## A search over palladium-doped crystals for a chosen value of substitution energy

Among 11 palladium-doped crystals, we look for one with a substitution energy of 9.02 eV, within 0.20 eV. The substitution energy is calculated with r2SCAN in VASP for one candidate after another. For each candidate, the table lists the distance to the site's neighbours from earlier calculations.

```json
[
  {"candidate": "InP", "crystal structure": "zinc blende", "defect": "Pd-doped, cell of 32 atoms", "mean distance to neighbours (Å)": 2.371},
  {"candidate": "ScAl", "crystal structure": "CsCl type", "defect": "Pd-doped, cell of 32 atoms", "mean distance to neighbours (Å)": 2.895},
  {"candidate": "GaInTe2", "crystal structure": "R-3m", "defect": "Pd-doped, cell of 28 atoms", "mean distance to neighbours (Å)": 2.856},
  {"candidate": "ZnO", "crystal structure": "zinc blende", "defect": "Pd-doped, cell of 32 atoms", "mean distance to neighbours (Å)": 2.154},
  {"candidate": "Pt", "crystal structure": "fcc", "defect": "Pd-doped, cell of 27 atoms", "mean distance to neighbours (Å)": 2.781},
  {"candidate": "LiTaO3", "crystal structure": "R3c", "defect": "Pd-doped, cell of 40 atoms", "mean distance to neighbours (Å)": 2.340},
  {"candidate": "RuO2", "crystal structure": "P4_2/mnm", "defect": "Pd-doped, cell of 24 atoms", "mean distance to neighbours (Å)": 2.041},
  {"candidate": "Ni2Ge", "crystal structure": "P6_3/mmc", "defect": "Pd-doped, cell of 36 atoms", "mean distance to neighbours (Å)": 2.601},
  {"candidate": "TiO2", "crystal structure": "Pbcn", "defect": "Pd-doped, cell of 24 atoms", "mean distance to neighbours (Å)": 1.997},
  {"candidate": "InCu2Ag3", "crystal structure": "P-6m2", "defect": "Pd-doped, cell of 24 atoms", "mean distance to neighbours (Å)": 2.900},
  {"candidate": "Cu2ZnSnSe4", "crystal structure": "I-4", "defect": "Pd-doped, cell of 32 atoms", "mean distance to neighbours (Å)": 2.464}
]
```

Among palladium-doped crystals, a larger distance to the site's neighbours has mostly gone together with a lower substitution energy in earlier results, and this guides our choice. Our first candidate, Pd-doped InP, has a substitution energy of 1.99 eV. Too low, then, and so the next candidate should have a smaller distance to the site's neighbours. We take Pd-doped TiO2 (1.997 Å) and find 8.93 eV. We have found it: Pd-doped TiO2, with 8.93 eV, after two runs.